Using Quantum ESPRESSO with PBEsol, the workflow calculates the density of states near the Fermi level of 16 crystals that contain tantalum one by one until it finds a value of 0.588 states/eV per atom, within 0.020 states/eV per atom.

Earlier calculations already provide the volume per atom for every candidate, and these values are collected in the following table.

| candidate | structure | volume per atom (Å³) |
|---|---|---|
| TaWMo2C4 | P3m1 | 10.465 |
| TaNbMoP3 | R3 | 15.040 |
| TaRuWMo | F-43m | 15.394 |
| TaNb2P3 | Immm | 15.844 |
| Ta2Cu | P4/mmm | 17.401 |
| HfTa2C3 | P-3m1 | 11.325 |
| TaMnB2 | Amm2 | 9.720 |
| Ti2TaC3 | P-3m1 | 10.272 |
| Ta2Nb3C5 | P-6m2 | 11.323 |
| TiTaSiGe | Pmm2 | 15.459 |
| Ta2NbN3 | P-6m2 | 10.603 |
| Ta3Cu4 | I4/mmm | 14.085 |
| Ta4CN3 | P-3m1 | 10.763 |
| TaWMo2As4 | Pmm2 | 16.183 |
| TaRu | P4/mmm | 15.460 |
| Ta4CN3 | Cmmm | 10.622 |

In earlier results for crystals that contain tantalum, crystals whose volume per atom is larger mostly have a density of states near the Fermi level that is higher, which serves as a guide for the selection.

1. Starting the search, TaWMo2C4 is calculated first and gives 0.340 states/eV per atom.
2. The result falls short of the target, so the search moves to TaNbMoP3, whose volume per atom of 15.040 Å³ is larger. It gives 0.420 states/eV per atom.
3. With the last result too low, Ta2Cu is chosen next for its larger volume per atom of 17.401 Å³. Its calculation gives 0.595 states/eV per atom.

With this value the crystal meets the requirement, and no further candidates need to be calculated.